The aim is to find the biaxial strain in the (010) plane at which the mean nearest-neighbour distance of SiGe (Pmma) equals 2.3940 Å, within a tolerance of 0.0020 Å. The calculations use Tersoff in LAMMPS. The set of settings at which calculations were possible is limited to 0, +1, +2 and +3 %.

The starting point is +3 %, for which the calculation returns 2.4187 Å. The search has so far produced a value that is too high. As stretching a crystal usually moves its atoms apart, the next run is made at +2 %, which returns 2.4064 Å. On a linear estimate from the last two points, the target should be reached at roughly +1.0 %. At +1 %, the nearest setting available, the calculation gives 2.3943 Å. This value meets the target of 2.3940 Å within the tolerance, so no further runs are required.

For reference, the table below lists every run discussed so far, arranged in the order of execution.

| strain (%) | mean nearest-neighbour distance (Å) |
|---|---|
| 3 | 2.4187 |
| 2 | 2.4064 |
| 1 | 2.3943 |